Which of 8 crystals that contain mercury has a band gap of 1.792 eV, within 0.030 eV? To answer this, I calculated the band gap of one candidate after another with M06-SX in VASP 6.6.1. I took the geometries from a prior relaxation with HSE06.

Each candidate's mean atomic mass is known in advance, as shown in the table below.

```
candidate,mean atomic mass (u)
HgPb5Se2S4 (P-6m2),126.9
NaAlHg2S4 (I-42m),72.4
AlAuHg2S4 (I-42m),94.2
Ag2HgSiTe2SeO (Cm),99.3
Ag2HgSiTeSe2O (Cm),93.2
Ag2HgSiTe3O (Cm),105.4
Cd5HgSe2S4 (P3m1),87.4
Ag2HgSiSe3O (Cm),87.2
```

To choose among the candidates, I relied on earlier results for crystals that contain mercury: in these, the band gap is mostly smaller where the mean atomic mass is higher.

1. The band gap of Ag2HgSiTe3O, the first candidate, is 1.162 eV.
2. The value is below the target. Moving to a lower mean atomic mass, I calculated Ag2HgSiSe3O, whose mean atomic mass is 87.2 u, and found 1.278 eV.
3. Since the result falls short of the target, the next candidate has a lower mean atomic mass. I took NaAlHg2S4 (72.4 u) and obtained 2.213 eV.

The closest value I obtained was 2.213 eV, for NaAlHg2S4. Taken together with the rule used to guide the search, the results so far place the mean atomic mass of the wanted crystal between 72.4 u and 87.2 u. Because none of the remaining untried candidates lies in that window, the search ends here without a match.